Here the question is at what thickness of a film with (010) faces the mean nearest-neighbour distance of Al3Ag (C2/m) comes to 2.7859 Å within 0.0020 Å, and it is answered by EAM calculations run in LAMMPS. Runs are restricted to 4.4, 5.9, 7.4 and 8.9 Å.

The search begins at 7.4 Å, where the result is 2.7741 Å. To see which way to move from a value that is too low, the setting is changed to 4.4 Å, where the result is 2.7543 Å.

Because the previous change moved the result away from the target, the setting is taken to the opposite side, 8.9 Å, giving 2.7864 Å. The result meets the target of 2.7859 Å within the tolerance, which ends the search.